Target: a shear modulus of 86.33 GPa, within 4.00 GPa, among 14 crystals that contain tin. Candidates are run one by one with SevenNet-0 in SevenNet. The formation energy of each candidate, known from earlier calculations:

| candidate | structure | formation energy (eV/atom) |
|---|---|---|
| SnO2 | fluorite | -1.45 |
| Si2GeSnO8 | Pm | -2.06 |
| TiGe2SnO8 | Cmmm | -1.98 |
| In2CuSnO6 | P-6m2 | -1.26 |
| Sr5CaGeSnO2 | Amm2 | -1.51 |
| HfSnO4 | Cmmm | -2.63 |
| Ba4TlCdSn2 | R-3m | -0.57 |
| Li2SnF6 | P-31m | -2.72 |
| Li2SnTe3 | Cc | -0.59 |
| Hf2SiSnO8 | Pmmm | -2.72 |
| SnO2 | I4_1/amd | -1.62 |
| Na8GeSnO6 | P1 | -1.45 |
| Si5Ge3SnC3 | Cm | 0.20 |
| SrLa2SnO6 | P2_1/c | -2.74 |

Earlier results show a pattern for crystals that contain tin. Those with a higher formation energy mostly have a lower shear modulus, which guides the next pick.

The first candidate is Ba4TlCdSn2. Its shear modulus comes out at 5.28 GPa. The result falls short, so the search moves to a lower formation energy: HfSnO4 (-2.63 eV/atom) yields 85.13 GPa. That matches the target of 86.33 GPa, so this is the crystal sought. The search ends after two runs.